## Which of the crystals that contain strontium has the wanted shear modulus

A shear modulus of 50.5 GPa, within 2.0 GPa, is wanted from one of 9 crystals that contain strontium. Calculations with MACE-MPA-0 in MACE 0.3.16 test the candidates one after another.

The formation energy of every candidate is known from earlier calculations. The table lists them.

```json
[
  {"candidate": "Sr3NbGaO7 (I4mm)", "formation energy (eV/atom)": -2.796},
  {"candidate": "SrRu2PbO6 (Fm-3m)", "formation energy (eV/atom)": -1.458},
  {"candidate": "SrCaPI (Pmm2)", "formation energy (eV/atom)": -1.198},
  {"candidate": "SrSn2PbO6 (Fm-3m)", "formation energy (eV/atom)": -1.926},
  {"candidate": "Sr2TiSnO6 (P4/mmm)", "formation energy (eV/atom)": -2.806},
  {"candidate": "SrSiGePbO6 (Pmmm)", "formation energy (eV/atom)": -2.137},
  {"candidate": "SrMgO4 (P2_1/c)", "formation energy (eV/atom)": -1.901},
  {"candidate": "BaSrSb2O6 (Cm)", "formation energy (eV/atom)": -2.169},
  {"candidate": "Ba3SrHf4O12 (Im-3m)", "formation energy (eV/atom)": -3.525}
]
```

A guide for crystals that contain strontium: when the formation energy is higher, the shear modulus is mostly lower. Earlier results show this.

1. First comes SrCaPI, with a result of 6.9 GPa.
2. This lies below the target. We move to a lower formation energy and pick BaSrSb2O6 (-2.169 eV/atom). It gives 36.0 GPa.
3. A straight line through the last two results puts the target at a formation energy of about -2.653 eV/atom. The closest remaining candidate is Sr3NbGaO7, at -2.796 eV/atom. It gives 51.4 GPa.

Sr3NbGaO7 gives 51.4 GPa, close enough to 50.5 GPa. The search ends after three runs.